Using VASP 6.6.1 with PBE, we search for the biaxial strain in the (100) plane that gives ZnCu2GeTe4 (I-42m) a mean nearest-neighbour distance of 2.622 Å, accepting any result within 0.001 Å of this value. The setup permits computations at -1, 0, +1 and +2 %, and no further settings are included in the series.

We begin at 0 %, where the calculation yields 2.607 Å.

As the current result is too low and stretching a crystal usually moves its atoms apart, the search continues on the side this indicates, with +2 %. That run gives 2.622 Å. This lies within the tolerance around the target of 2.622 Å, so the search ends here after two runs.